# Choosing the shear strain between [11-20] and [0001] for a set mean nearest-neighbour distance in CrTe (NiAs type)

The task is to find the shear strain between [11-20] and [0001] at which CrTe (NiAs type) has a mean nearest-neighbour distance of 2.829 Å, within 0.001 Å. The calculations use PBE in GPAW. Results can be obtained at 0, +0.75, +1.5 and +2.25 % only.

A first calculation at 0 % yields 2.846 Å. The first run used a setting at one end of the range. Its value was too high. Only settings on one side remain. The next run uses +0.75 %. It gives 2.838 Å. By a straight line through the last two results, the target lies at about +1.59 %. The nearest setting available is +1.5 %. There the result is 2.829 Å. This matches the target of 2.829 Å within the tolerance. The search stops here.

The table lists each run described above, in order.

```
strain (%)  mean nearest-neighbour distance (Å)
0                                         2.846
0.75                                      2.838
1.5                                       2.829
```